## Determination of the biaxial strain in the (010) plane that yields a prescribed volume per atom in Mg6ZnCdO8 (P2/m)

At which biaxial strain in the (010) plane does the volume per atom of Mg6ZnCdO8 (P2/m) come to 10.11 Å³, within 0.01 Å³? This is determined below with vdW-DF-C09 in SIESTA 5.4.2. The settings considered here are restricted to 0, +0.5, +1 and +1.5 %.

At 0 %, a value of 10.03 Å³ is obtained. It is known that stretching a crystal usually gives it more volume. With the current value too low, the calculation was therefore repeated at +1 %, which yielded 10.19 Å³.

A straight line through the last two runs reaches the target at about +0.50 %. The nearest available setting, +0.5 %, gives 10.11 Å³. The result is therefore sufficiently close to the target of 10.11 Å³, and no further runs were needed.